Which shear strain between [001] and [110] gives BaTiO3 (cubic perovskite) a band gap of 1.69 eV, within 0.01 eV? This is found by calculation, with PBE in CP2K. No setting other than 0, +1.8, +3.6 and +5.4 % can be run.

The first run, at 0 %, gives 1.73 eV. The first run used the setting at one end of the range, and its value was too high. Only settings on one side remain, so +3.6 % is next. It gives 1.63 eV.

Drawing a straight line through the last two results puts the target near +1.4 %. At +1.8 %, the nearest available, the value is 1.68 eV. This lies close enough to the target of 1.69 eV, and the search stops after three runs.